Share of Rh replaced by Ni as a control on the lattice parameter a of InRh (CsCl type)

The aim here is to find the share of Rh replaced by Ni at which InRh (CsCl type) attains a lattice parameter a of 3.1898 Å, to within 0.0007 Å. The lattice parameter a is computed with HSE06 in the unnamed plane-wave code. No settings other than 0, 6.25, 12.5 and 25 % were considered in the runs.

We begin at 0 %, where the calculation yields 3.1977 Å. Starting from an end setting, the search obtained a value above the target, so only settings on the opposite side remain under consideration. Of these, 12.5 % is taken next and gives 3.1901 Å. This meets the target of 3.1898 Å within the tolerance, which concludes the search after two runs.